Among 10 sheets that contain hafnium, one with a work function of 4.86 eV within 0.04 eV is sought. The calculations use PBEsol in CP2K, one candidate at a time. From earlier calculations, mean nearest-neighbour distance is already known for each candidate:

| candidate | mean nearest-neighbour distance (Å) |
|---|---|
| HfWTe4 | 2.788 |
| HfTaTe2S2 | 2.590 |
| HfTe2 | 2.881 |
| Zr2Hf2Te4Se3S | 2.699 |
| HfTeS | 2.659 |
| HfTaSe2S2 | 2.518 |
| HfTeSe | 2.733 |
| HfTiSe2S2 | 2.496 |
| Hf3SnS8 | 2.539 |
| HfTaTeSeS2 | 2.555 |

For sheets that contain hafnium, earlier results indicate that work function mostly falls where mean nearest-neighbour distance is larger. The search uses this to pick candidates. For the first candidate, HfTaTe2S2, the work function comes out at 4.58 eV. Since the result is too low, Hf3SnS8 is chosen next for its smaller mean nearest-neighbour distance of 2.539 Å, and it gives 6.63 eV. Joining the last two results by a straight line gives a mean nearest-neighbour distance of about 2.583 Å. HfTaTeSeS2, with 2.555 Å, is nearest among those left and yields 4.83 eV. That matches 4.86 eV closely enough, so the search stops after three runs.